We want to know at which share of Al replaced by In the lattice parameter a of ScAl3 (Cu3Au type) comes to 4.38 Å, give or take 0.02 Å. The calculations were done with PET-OMAD-S in UPET. I should say that runs are possible at 0, 33.3, 66.7, 83.3 and 100 % and at nothing in between.

Starting at 66.7 %, the result was 4.33 Å. That is too low, and from one run alone it isn't clear which way to go, so the second run was at 33.3 %. It gave 4.20 Å.

A straight line through the last two runs reaches the target at about 80 %. The nearest setting available is 83.3 %, which gave 4.39 Å. This result is close enough to 4.38 Å, so no further runs are needed. The search took three runs in total.